Locating a required density among crystals that contain germanium

This search aims to identify, among 9 crystals that contain germanium, one whose density equals 6.85 g/cm³ within 0.20 g/cm³. The density of each candidate is computed individually with MACE-MPA-0 in MACE 0.3.16.

The candidates are listed below together with their mean atomic mass, which is known in advance.

| candidate | mean atomic mass (u) |
|---|---|
| Ni5Ru3Si2Ge2 (P3m1) | 66.5 |
| Si4GeSnO12 (C222) | 27.5 |
| HfSiGe2O6 (P4/mmm) | 44.8 |
| CaCdGe (P-62m) | 75.0 |
| Si2GeCO8 (C2) | 22.4 |
| GeSn4C3 (Amm2) | 72.9 |
| ScNbGe2O6 (Amm2) | 37.9 |
| GePb2Se2S (Immm) | 112.8 |
| TiSiGe2 (P-4m2) | 55.3 |

For crystals that contain germanium, the density is mostly higher where the mean atomic mass is higher, according to earlier results. This relation informs the selection.

1. The first calculation concerns Si4GeSnO12. Its density comes out at 2.92 g/cm³.
2. Since the value falls short of the target, the next candidate should have a higher mean atomic mass. The calculation for CaCdGe, whose mean atomic mass is 75.0 u, gives 5.33 g/cm³.
3. A straight line through the last two results puts the target at a mean atomic mass of about 105.0 u. Of the remaining candidates, GePb2Se2S comes closest (112.8 u), and it gives 6.96 g/cm³.

The crystal thus meets the target of 6.85 g/cm³, and the search concludes.